We look for a crystal with a band gap of 0.96 eV, within 0.20 eV, among 10 crystals of space group C2/c, calculating one candidate after another with PBEsol in VASP. Here are the candidates alongside their mean nearest-neighbour distance, as found in earlier calculations.

```json
[
  {"candidate": "AlTlF4", "mean nearest-neighbour distance (Å)": 1.947},
  {"candidate": "LaNbSe4", "mean nearest-neighbour distance (Å)": 2.592},
  {"candidate": "Ni2Pd", "mean nearest-neighbour distance (Å)": 2.510},
  {"candidate": "ThTi2O6", "mean nearest-neighbour distance (Å)": 1.954},
  {"candidate": "Al2Si2O7", "mean nearest-neighbour distance (Å)": 1.651},
  {"candidate": "Na2GeO2", "mean nearest-neighbour distance (Å)": 2.014},
  {"candidate": "YScAlN3", "mean nearest-neighbour distance (Å)": 2.135},
  {"candidate": "Na3BS3", "mean nearest-neighbour distance (Å)": 2.243},
  {"candidate": "SiGeO4", "mean nearest-neighbour distance (Å)": 1.654},
  {"candidate": "Na2Mn3P2Cl2", "mean nearest-neighbour distance (Å)": 2.454}
]
```

The choice is guided by what earlier results show for crystals of space group C2/c: those with a larger mean nearest-neighbour distance mostly have a smaller band gap.

The first candidate is LaNbSe4, with a band gap of 0.00 eV. The result falls short, pointing to a crystal with a smaller mean nearest-neighbour distance. We take Na2Mn3P2Cl2, at 2.454 Å, and obtain 0.00 eV. That is too low, so the next candidate should have a smaller mean nearest-neighbour distance: YScAlN3, with 2.135 Å. It gives 0.46 eV. Too low, so we turn to a smaller mean nearest-neighbour distance, choosing Na2GeO2 (2.014 Å), which gives 1.55 eV. So the search stops short. Taken together with the rule that has guided it, the results so far place the wanted mean nearest-neighbour distance between 2.014 Å and 2.135 Å, and not one of the candidates left to try lies there. Of everything calculated, YScAlN3 came nearest, with 0.46 eV.